For Zn7Se3S4 (R3m), I want to know at which biaxial strain in the (0001) plane the mean nearest-neighbour distance equals 2.378 Å to within 0.002 Å. I run MACE with MACE-MPA-0 at a series of settings to find out. I can only run calculations at the following settings: -2.4, -1.2, 0, +1.2 and +2.4 %.

My first calculation was at +2.4 %. The result is 2.408 Å. The value so far was too high. Since stretching a crystal usually moves its atoms apart, I moved to +1.2 %, on the side this points to, and obtained 2.401 Å. On a linear estimate through the last two runs, the target lies at about -2.7 %. I used -2.4 %, the nearest available, and obtained 2.377 Å. With that, the target of 2.378 Å is met within the tolerance, after three runs in total.